Search among crystals that contain bismuth for a given mean nearest-neighbour distance

The question is which of 15 crystals that contain bismuth has a mean nearest-neighbour distance of 1.96 Å, within 0.04 Å. I calculate the mean nearest-neighbour distance with PET-OMAD-S+D3(BJ) in UPET, one candidate at a time. The mean atomic mass is already known for every candidate and is listed below.

```
candidate,structure,mean atomic mass (u)
Bi4Sb4Te6SeS5,Pm,116.39
BiSe,P-3m1,143.98
SrLiHfBiO6,F-43m,57.80
Bi2SbSe3,P3m1,129.44
Bi4Sb4Te6Se3S3,Pm,121.08
BiSbTe3,R3m,142.71
Li2VBiO6,R3,36.98
Bi2Se3,R-3m,130.97
Bi2SeO2,I4/mmm,105.79
Bi4Te3S3,C2/m,131.49
Bi3SbTe6,Cm,151.43
Bi4SeS5,Pm,107.52
BiSbTeSe2,R3m,123.26
SnBiSbS4,I-4m2,82.53
Ba2TaBiO6,R-3,76.06
```

Earlier results for crystals that contain bismuth show that those with a higher mean atomic mass mostly have a larger mean nearest-neighbour distance. I used this to guide the choice.

I began with Bi2SbSe3. Its mean nearest-neighbour distance comes out as 2.88 Å. Above the target, so next comes Li2VBiO6, whose mean atomic mass is lower at 36.98 u. It gives 1.90 Å. The value lies below the target, which points to a higher mean atomic mass. The next candidate is SrLiHfBiO6, with 57.80 u, and it yields 2.20 Å. After three runs, I have no candidate to propose. The results and the rule I followed point to a mean atomic mass between 36.98 u and 57.80 u for the wanted crystal, yet every untried candidate lies outside that range. Of the crystals computed, Li2VBiO6 came closest, with 1.90 Å.